At which share of Pd replaced by Rh does the density of states near the Fermi level of Pd (fcc) reach 1.35 states/eV per atom, within 0.02 states/eV per atom? This section answers the question with PBEsol calculations in VASP. The runs can only be made at the following settings: 25, 50, 75 and 100 %.

At 75 %, the first run gives a value of 1.65 states/eV per atom.

This is too high, and a single run does not show which way to go. So a second run is made at 50 %. It gives 1.66 states/eV per atom.

The last step went the wrong way. So the next run is on the other side, at 100 %, and gives 1.35 states/eV per atom.

With this result close enough to 1.35 states/eV per atom, the search ends after three runs.